Which of 15 films with (10-10) faces has an ionisation energy of 5.30 eV, within 0.08 eV? The ionisation energy was calculated for one candidate at a time with PBE in GPAW. The geometries were taken from an earlier relaxation performed with PBEsol. The following table lists the band gap of each candidate, taken from earlier calculations.

| candidate | crystal structure | film | band gap (eV) |
|---|---|---|---|
| ScGa2InO6(10-10) | P-3m1 | 8.6 Å | 1.881 |
| Cd4Se3S(10-10) | – | 15 Å, S at the surface | 1.135 |
| Zn3Te2Se(10-10) | – | 11 Å, Se at the surface | 1.593 |
| Sc2GaN3(10-10) | P-3m1 | 10.8 Å | 1.091 |
| ZnS(10-10) | wurtzite | 6.6 Å | 2.429 |
| GaN(10-10) | – | 8 Å, Ga at the surface | 1.723 |
| GaP(10-10) | wurtzite | 6.6 Å | 1.506 |
| Al5GaSeC3S2(10-10) | – | 10 Å, Ga at the surface | 1.484 |
| InSb(10-10) | wurtzite | 12.0 Å | 0.668 |
| GaInS3(10-10) | R32 | 5.5 Å | 1.988 |
| WTeO6(10-10) | R-3 | 5.9 Å | 1.790 |
| Li3N(10-10) | P6/mmm | 12.5 Å | 0.896 |
| GaAs(10-10) | – | 10 Å, As at the surface | 1.088 |
| ZnSe(10-10) | wurtzite | 3.5 Å | 2.569 |
| Zn2TeS(10-10) | – | 7 Å, S at the surface | 1.921 |

For films with (10-10) faces, earlier results indicate that the ionisation energy is mostly higher where the band gap is larger. The choice of candidates follows this tendency.

The search begins with ZnS(10-10), which gives 5.95 eV.

The value lies above the target. GaInS3(10-10), whose band gap is smaller at 1.988 eV, is therefore calculated next and gives 6.39 eV.

Contrary to the rule of thumb, the result for GaInS3(10-10) moved away from the target, so the band gap is evidently not the only factor. The search continues. As the result exceeds the target, the search moves to a smaller band gap. The next candidate, Al5GaSeC3S2(10-10) (1.484 eV), yields 4.93 eV.

Linear estimate from the last two results: a band gap of about 1.612 eV. The closest remaining candidate is Zn3Te2Se(10-10), at 1.593 eV. It gives 5.38 eV.

This crystal meets the target within the tolerance and is the one sought.